The question addressed was which of 11 crystals that contain lithium would have a band gap of 6.09 eV with a tolerance of 0.20 eV. Calculations with LAK in VASP 6.6.1 were performed on one candidate at a time. Structural relaxation had been carried out separately, with HSE06, prior to these calculations.

The following table gives the mean atomic mass of each candidate, which was known before the search began.

```
candidate      structure  mean atomic mass (u)
LiTaO3               R3c                  47.2
Li2O        antifluorite                  10.0
LiTaSe3              R3c                  85.0
KLi7O4             P-43m                  12.6
K7LiO4             P-43m                  28.7
K5Li3O4            P-43m                  23.4
LiNbSe3              R3c                  67.4
Li2HgSiSe4          Ama2                  69.8
Li2TaNbSe6            R3                  76.2
Li9BiSb2            Immm                  42.9
Li2HgSiSe4         I-42m                  69.8
```

Earlier results for crystals that contain lithium showed that those with a higher mean atomic mass mostly had a smaller band gap, and this guided the choice of candidates.

The first calculation, for Li2HgSiSe4 (I-42m), yielded 1.89 eV. To raise the result, a candidate with a lower mean atomic mass was selected, namely Li2O (10.0 u). It gave 6.02 eV. With this result the search was complete, as the crystal met the target.